Target: a density of 3.975 g/cm³ for Cs2NaYBr6 (Fm-3m), to within 0.007 g/cm³. Variable: biaxial strain in the (001) plane. Calculations: rSCAN, VASP 6.6.1. Calculations are available only at -0.8, 0, +0.8 and +1.6 %.

The first run, at +1.6 %, gives 3.835 g/cm³.

The result is too low. The next setting, 0 %, was taken on the side indicated by the fact that stretching a crystal usually lowers its density. It gave 3.932 g/cm³.

By a linear estimate from the two latest runs, the target lies at about -0.71 %. The run is made at -0.8 %, the nearest possible setting, and gives 3.978 g/cm³.

This is within the tolerance of the target, and the search ends.